The aim is a crystal among 9 crystals of space group I4_1/a whose band gap is 3.9 eV, within 0.2 eV. The band gap is obtained with PBE in CP2K for one candidate after another. Before these calculations, all structures had been relaxed with r2SCAN.

The table lists the known mean atomic mass of every candidate.

```
candidate  mean atomic mass (u)
TiV2H4                       22
HfV2H4                       41
GeSnO4                       43
ZrHfO4                       56
ScNbO4                       34
MgNi2O4                      29
ScTaO4                       48
CaNi2O4                      32
BaWO4                        64
```

Earlier data on crystals of space group I4_1/a show that the band gap is mostly larger where the mean atomic mass is higher. This holds for crystals of space group I4_1/a and directs the search.

1. A first calculation for GeSnO4 yields 1.3 eV.
2. With the value too low, the next candidate is BaWO4, with a higher mean atomic mass (64 u). It yields 4.7 eV.
3. A linear estimate from the last two results gives a mean atomic mass of about 59 u. Of the remaining candidates, ZrHfO4 (56 u) is closest. It yields 4.3 eV.
4. The last two results, joined by a straight line, point to a mean atomic mass of about 48 u. ScTaO4, at 48 u, is the closest left and gives 3.8 eV.

The crystal matches the target of 3.9 eV. The search ends after four runs.